## The ionisation energy of films that contain selenium and the search for a target value

This part of the report searches 9 films that contain selenium for one with an ionisation energy of 6.862 eV, within 0.060 eV, and the ionisation energy of each candidate is calculated in turn with PBE0@PBE in GPAW. These calculations start from crystal structures which had been relaxed with PBEsol beforehand.

For each of the candidates, the band gap had already been calculated previously, and the values are listed below.

| candidate | crystal structure | film | band gap (eV) |
|---|---|---|---|
| MgGeSe3(11-20) | R3c | 6.6 Å | 2.894 |
| ZnCdSeS(11-20) | R3m | 6.1 Å | 3.533 |
| Zn4SeS3(010) | Cm | 9.6 Å | 4.331 |
| BeCdSeS(11-20) | R3m | 5.8 Å | 3.902 |
| Ga2Se3(010) | Cc | 5.8 Å | 2.994 |
| Cd4Se3S(10-10) | – | 15 Å, S at the surface | 2.569 |
| Bi2SeO2(101) | I4/mmm | 11.1 Å | 2.768 |
| Y3P3Se2O10(100) | – | 10 Å, Se at the surface | 3.726 |
| Zn3SeS2(11-20) | P3m1 | 7.7 Å | 4.143 |

Among films that contain selenium, previous results suggest that when the band gap is larger, the ionisation energy is mostly higher too, so this relation was used to select candidates.

The first calculation was done for Zn4SeS3(010), and the result is 7.174 eV.

This is too high, so the next candidate should have a smaller band gap: BeCdSeS(11-20), with a band gap of 3.902 eV, which gives 6.995 eV.

A linear estimate from the last two results places the target near a band gap of 3.583 eV. Among the candidates left, ZnCdSeS(11-20) is closest at 3.533 eV, and its result is 6.841 eV.

This value is sufficiently close to the target, so this crystal is the one the search was aiming for.